Aim: find the pressure at which ZnS (wurtzite) has a bulk modulus of 100 GPa, within 2 GPa. Calculations with PBEsol in VASP. The calculations can be done at 0, 2.5, 5 and 10 GPa and at no other settings.

Starting at 0 GPa, the result is 79 GPa. The starting setting was the end of the available range, and its value was too low. The search can move in one direction only. Next: 5 GPa, giving 100 GPa. That meets the target 100 GPa within tolerance. Search stopped after two runs.